Among 14 crystals that contain lead, one with an effective electron mass of 0.749 mₑ, within 0.030 mₑ, was sought. Candidates were calculated one after another with PBE in VASP 6.6.1.

Values of band gap for all candidates were available from earlier calculations and are tabulated below.

```
candidate	structure	band gap (eV)
ZrAl2PbO6	Imm2	2.423
CsPbIBr2	Pmmm	2.426
BaPbI2F2	R-3m	2.327
Si3GeSnPbN8	Pm	1.074
HfSnPb2O6	P4mm	2.476
Zn2Pb2TeS3	P3m1	0.880
ZnCdPb6Se8	P2/m	0.476
MgMoPb2O6	I4/m	1.522
Hf2Si4SnPbO16	Imm2	1.342
Cd3PbTe2Se2	Pm	0.971
HfSi2PbO8	Pmmm	0.337
Cs2SnPbBr3Cl3	Pm	1.428
HfGePb2N4	Cm	1.849
CsPbIF2	Pmmm	2.940
```

Earlier data on crystals that contain lead linked a larger band gap with a larger effective electron mass in most cases. This relation, limited to crystals that contain lead, directed the search. First, HfGePb2N4 was calculated. Its effective electron mass came out as 0.545 mₑ. Too low. A larger band gap was sought, and ZrAl2PbO6, at 2.423 eV, gave 1.125 mₑ. A straight line through the last two results put the target at a band gap of about 2.051 eV. Of the remaining candidates, BaPbI2F2 came nearest (2.327 eV) and gave 0.754 mₑ. This crystal met the target, so the search stopped here.